A series of PBEsol calculations with VASP was used to identify the strain along [0001] under uniaxial stress at which the volume per atom of LiNbO3 (R3c) comes to 10.579 Å³, within 0.008 Å³. Calculations are available only at the following settings: -1.6, -0.8, 0, +0.8 and +1.6 %.

An initial calculation at 0 % yields 10.506 Å³. It is known that stretching a crystal usually gives it more volume. As the value so far was too low, the search moved to +0.8 %, where the result was 10.544 Å³.

A linear estimate from the last two results places the target near +1.54 %. At the closest available setting, +1.6 %, we obtain 10.584 Å³. This agrees with the target of 10.579 Å³ within the tolerance, and the search ends after three runs.